Which biaxial strain in the (001) plane gives the wanted volume per atom for Zr6AlSb (C2/m)

The question was which biaxial strain in the (001) plane brings the volume per atom of Zr6AlSb (C2/m) to 21.25 Å³, give or take 0.03 Å³. I answered it with PBEsol runs in Quantum ESPRESSO 7.5. Keep in mind that the settings are limited to -2, -1, 0, +1 and +2 %.

I began with a run at −1 %. It came out at 20.95 Å³.
So far the value is too low. Since stretching a crystal usually gives it more volume, the next setting should be 0 %. It gives 21.09 Å³.
From the last two runs, a linear estimate gives roughly +1.1 %. So I ran +1 %, the nearest setting. That gave 21.25 Å³.
This lies within the tolerance of the target. The search took three runs.

Below is each run I described, in the same order.

\begin{tabular}{lr}
\hline
strain (\%) & volume per atom (Å³) \\
\hline
-1 & 20.95 \\
0 & 21.09 \\
1 & 21.25 \\
\hline
\end{tabular}